We sought the share of Th replaced by Sc at which the volume per atom of ThAs (rock salt) reaches 26.0 Å³, within 0.3 Å³, using PET-MAD-S 1.6 calculations in UPET 0.3.1. Only the settings 0, 25, 50, 75 and 100 % are accessible in the present set of runs.

The first run, at 100 %, gives 20.6 Å³. 75 % was tried next, because the first run, made at the end of the range of settings, gave a value that was too low and left candidates on one side only. It gave 23.0 Å³.

At 50 %, the setting closest to the linear estimate of 44 %, the result is 24.6 Å³. A straight line through the last two runs reaches the target at about 28 %. The nearest available setting, 25 %, gives 25.9 Å³. The result agrees with the target of 26.0 Å³ within the tolerance, so the search stopped here.